Screening of crystals of space group Cmc2_1 for a target band gap

The task was to find which of 12 crystals of space group Cmc2_1 had a band gap of 4.5 eV, within 0.2 eV. The band gap was calculated with LDA in VASP for one candidate at a time.

From earlier calculations, the volume per atom of every candidate was already known. These values are listed below.

| candidate | volume per atom (Å³) |
|---|---|
| GaInS3 | 21.38 |
| TiNbMn3Fe | 12.03 |
| LiSi2N3 | 9.53 |
| MgZrTiO5 | 12.03 |
| Si3GeC2 | 13.01 |
| CsHgSbS3 | 27.37 |
| MgZn2O3 | 11.45 |
| Si2N2O | 11.83 |
| Al2BN3 | 8.57 |
| WP2 | 14.37 |
| LaTaO4 | 13.17 |
| MoP2 | 14.25 |

Earlier results for crystals of space group Cmc2_1 showed that those with a larger volume per atom mostly had a smaller band gap, and this was used to guide the choice of candidates.

The first calculation was for GaInS3, and the result was 1.6 eV. Since the result was below the target, I moved to a smaller volume per atom and took Si3GeC2 (13.01 Å³). This gave 1.1 eV. The result for Si3GeC2 moved away from the target, against the rule of thumb, which showed that the volume per atom was not all that mattered. The search continued. Because the result was too low, the search turned to a smaller volume per atom. Al2BN3, with a volume per atom of 8.57 Å³, gave 4.6 eV. This crystal was therefore the one sought, found after three runs.